A target minimum optical phonon frequency in crystals of the WC type

Out of 11 crystals of the WC type, we want the one with a minimum optical phonon frequency of 256.5 cm⁻¹, give or take 10.0 cm⁻¹. Each candidate gets its own CHGNet 0.3.0 run in the chgnet package. First, the volume per atom of each candidate. These come from earlier calculations.

| candidate | volume per atom (Å³) |
|---|---|
| WP | 14.4 |
| ZnIn | 22.2 |
| NbN | 11.1 |
| WC | 10.6 |
| MgIn | 24.0 |
| InHg | 27.4 |
| WN | 10.4 |
| LiMg | 21.2 |
| MoP | 14.6 |
| VN | 8.6 |
| TaN | 10.9 |

Earlier results for crystals of the WC type show a pattern. Those with a larger volume per atom mostly have a lower minimum optical phonon frequency. We use that to pick the next candidate.

For ZnIn, the minimum optical phonon frequency is 43.6 cm⁻¹. That's our starting point. That's below the target. We go for a smaller volume per atom: WP, with 14.4 Å³. Result: 251.9 cm⁻¹. That matches 256.5 cm⁻¹. This is the one. It took two runs.